## The minimum direct gap of crystals that contain magnesium and a search for a target value

We search 9 crystals that contain magnesium for one with a minimum direct gap of 4.433 eV. A deviation of up to 0.200 eV is accepted. Each candidate is calculated in turn with r2SCAN in VASP 6.6.1. The following table lists the volume per atom of the candidates. Each value is taken from earlier calculations.

<table>
<tr><th>candidate</th><th>volume per atom (Å³)</th></tr>
<tr><td>Mg3ZnSi2O8 (R-3m)</td><td>9.42</td></tr>
<tr><td>Mg3ZnTe4 (Cmmm)</td><td>25.96</td></tr>
<tr><td>Mg5ZnO6 (Cmmm)</td><td>9.33</td></tr>
<tr><td>Ca8MgCdSe10 (P3m1)</td><td>30.87</td></tr>
<tr><td>Mg3Sb2 (Pn-3m)</td><td>29.00</td></tr>
<tr><td>Mg4ZnO5 (C2/m)</td><td>9.34</td></tr>
<tr><td>Mg3ZnO4 (P-6m2)</td><td>11.04</td></tr>
<tr><td>Mg2ZnN2 (P-3m1)</td><td>11.23</td></tr>
<tr><td>Mg2Zn2Te3S (Pmm2)</td><td>28.31</td></tr>
</table>

We use a rule from earlier results for crystals that contain magnesium. In these crystals, the minimum direct gap mostly falls as the volume per atom rises. So a larger volume per atom points to a smaller minimum direct gap. We start with Mg2Zn2Te3S. The calculation gives 1.694 eV. Since the result is too low, the next candidate has a smaller volume per atom. It is Mg2ZnN2, whose volume per atom is 11.23 Å³. The calculation gives 1.369 eV. With Mg2ZnN2, the value moved the wrong way. The rule of thumb does not hold here. The volume per atom alone does not decide the result. We continue. Since the result is too low, the next candidate has a smaller volume per atom. It is Mg5ZnO6, whose volume per atom is 9.33 Å³. The calculation gives 4.752 eV. The last two results define a straight line. That line reaches the target at a volume per atom of about 9.51 Å³. Of the candidates left, Mg3ZnSi2O8 is nearest (9.42 Å³). It yields 4.550 eV. The value meets the target of 4.433 eV. The search ends with this crystal.